At which biaxial strain in the (11-20) plane does the density of VBC (P-6m2) reach 5.44 g/cm³, within 0.01 g/cm³? We answer this with LDA calculations in Quantum ESPRESSO. The available settings are -1.2, 0, +1.2 and +2.4 %. Runs at any other setting are not possible.

Our first calculation is at 0 %. It yields 5.60 g/cm³.

So far the result is too high. Because stretching a crystal usually lowers its density, the next setting is +2.4 %. It gives 5.44 g/cm³. The value matches 5.44 g/cm³ within the tolerance, and no further run is needed.